A bulk modulus of 203 GPa is wanted, within 10 GPa. The candidates are 16 crystals of two elements. Each is calculated in turn, with PBEsol in the unnamed code.

For each candidate, volume per atom has already been calculated. The results are given in the table.

| candidate | structure | volume per atom (Å³) |
|---|---|---|
| TiW | Cmmm | 15.63 |
| SrF2 | fluorite | 15.91 |
| In2Bi | P6_3/mmc | 27.83 |
| K2Te | antifluorite | 44.14 |
| HgTe | P3_121 | 29.86 |
| ZnF2 | rutile | 11.60 |
| Ni3Sn | Pmmn | 12.42 |
| Ti3Al | P-6m2 | 16.59 |
| TaC | rock salt | 10.94 |
| BC5 | I-4m2 | 5.92 |
| NiO2 | R-3m | 11.00 |
| TiCo | CsCl type | 12.68 |
| TiS | R-3m | 14.63 |
| TiAl2 | Cmmm | 15.54 |
| ScCu | CsCl type | 16.54 |
| TaN | P6/mmm | 11.35 |

For crystals of two elements, earlier results indicate that a larger volume per atom mostly goes with a lower bulk modulus. The candidates are chosen with this in mind.

The first choice is HgTe, with a result of 30 GPa. The result is too low. A smaller volume per atom is therefore sought. SrF2 is chosen (15.91 Å³), and it gives 73 GPa. The value is too low. The next candidate, TaC, has a smaller volume per atom (10.94 Å³). For it, 344 GPa is obtained. By a linear estimate, a volume per atom of about 13.53 Å³ is needed. The closest remaining candidate is TiCo (12.68 Å³). The result is 196 GPa. With this crystal, the search is complete after four runs.